Exercise: the volume per atom of Nb (bcc) as a function of the pressure

Using VASP and PBE, we search for the pressure at which Nb (bcc) reaches a volume per atom of 17.76 Å³ within 0.05 Å³. Calculations are available only at the following settings: 0, 3, 6 and 12 GPa.

We begin at 0 GPa and obtain 18.36 Å³. The value so far is too high. Because pressure lowers the volume per atom, the next setting should lie on the side this indicates, so we try 6 GPa. It gives 17.78 Å³. Here the result meets the target within the tolerance, and the search is complete after two runs.